## Finding the right Young's modulus among crystals that contain tantalum

We want a crystal with a Young's modulus of 270 GPa, within 6 GPa, from a list of 9 crystals that contain tantalum. Method: SevenNet-0, program: SevenNet, one candidate per run. From earlier calculations we already know the volume per atom for every candidate. Here they are:

| candidate | volume per atom (Å³) |
|---|---|
| TaPd (R-3m) | 16.712 |
| Ti2TaNbCo12 (I4/mmm) | 11.849 |
| Sr2ZrTaO6 (P4/mmm) | 14.139 |
| TaNbCo4 (P-6m2) | 12.759 |
| TaMoN2 (P-3m1) | 10.563 |
| TaNbMoP3 (R3) | 15.532 |
| TaNb3V2C6 (C2/m) | 10.646 |
| TaAgPt3 (Cm) | 16.269 |
| YTaSiGeO8 (I-4) | 10.626 |

Among crystals that contain tantalum, a larger volume per atom mostly goes with a lower Young's modulus in earlier results. We use that to guide the choice.

Run 1 is TaAgPt3, and the Young's modulus comes out as 121 GPa. That falls short. Trying a smaller volume per atom with Ti2TaNbCo12 (11.849 Å³) gives 160 GPa. Too low, so we chose TaMoN2, with a smaller volume per atom of 10.563 Å³. It gives 359 GPa. A straight line through the last two results puts the target at a volume per atom of about 11.138 Å³. Of those left, TaNb3V2C6 (10.646 Å³) is closest, and it gives 271 GPa. So this crystal is the one the search was after. Done after four runs.